Using SevenNet-l3i5 in SevenNet 0.13.0, we looked for the biaxial strain in the (001) plane at which the in-plane stress of SiC (zinc blende) comes to 5.6 GPa, allowing a deviation of 0.7 GPa. Calculations are available only at -2.4, -1.2, +1.2 and +2.4 %, so the answer is limited to these settings.

At -1.2 %, the starting point, the result is -3.6 GPa. Given that more stretching needs more tensile stress, a value that is too low points toward +1.2 %, and the run there gave 3.5 GPa. By a linear estimate from the last two results the target lies near +1.9 %, so the next run was at +2.4 %, the closest available, giving 7.0 GPa. No setting meets the tolerance. The target of 5.6 GPa lies between the results at the neighbouring settings +1.2 % and +2.4 %, but neither is close enough. The nearest is +2.4 %, with 7.0 GPa, and a straight line between the two results reaches the target at about +1.9 %.